**Screening crystals that contain lead for a target band gap**

Which of 11 crystals that contain lead has a band gap of 3.990 eV, within 0.200 eV? The band gap is calculated for one candidate at a time with r2SCAN in VASP. Geometries come from an earlier relaxation with PBEsol. Below, each candidate appears with its known mean atomic mass.

```
candidate,mean atomic mass (u)
La2ZnPbO6 (P4/mmm),64.6
Ti2SiPb (P-6m2),82.8
Ti2SnPb3O9 (Cmm2),65.3
MnPb (P2_13),131.1
Cs2PbTe3 (Cmcm),142.6
HfTi2PbS6 (P4/mmm),67.4
ZrTi2Pb3O9 (P4/mmm),63.5
Si2SnPbC2 (Imm2),67.7
PbF2 (fluorite),81.7
SrZr2PbO6 (Pmm2),57.3
LaScPbO4 (I4mm),65.0
```

In earlier results for crystals that contain lead, those with a higher mean atomic mass were mostly the ones with a smaller band gap. This is used to pick the next candidate.

A first calculation, for ZrTi2Pb3O9, yields a band gap of 1.978 eV. Too low. Moving to a lower mean atomic mass, the next choice is SrZr2PbO6 (57.3 u), which yields 3.857 eV. The target is met by SrZr2PbO6, at 3.857 eV.